Finding a target density among crystals that contain zirconium

We search among 13 crystals that contain zirconium for one with a density of 4.147 g/cm³. A difference of 0.200 g/cm³ is allowed. Each candidate is calculated in turn with r2SCAN in VASP 6.6.1.

The table gives the known mean atomic mass of each candidate.

```
candidate       structure  mean atomic mass (u)
ZrHf3Si3Ge             Pm                    98
BaSrZrTiO6           Pmm2                    46
Sc3ZrB2C4            Amm2                    30
ZrVP                 Pnma                    58
Zr3Ti5Si8              Pm                    46
Zr4Nb3N7             C2/m                    53
ZrSi5Ge6             P3m1                    56
ZrTiPb2O6          P4/mmm                    65
Zr4Ti4CuAg3          I4mm                    79
ZrTeO        half-Heusler                    78
ZrHfN2                 C2                    74
YZr3           Cu3Au type                    91
ZrGeO4            P-42_1m                    38
```

We choose the next candidate with a rule from earlier results. For crystals that contain zirconium, the density is mostly higher when the mean atomic mass is higher. First we calculate ZrHfN2. Its density is 10.491 g/cm³. Too high. We need a lower mean atomic mass, so we take Sc3ZrB2C4 (30 u). It gives 4.124 g/cm³. With this crystal the search is complete.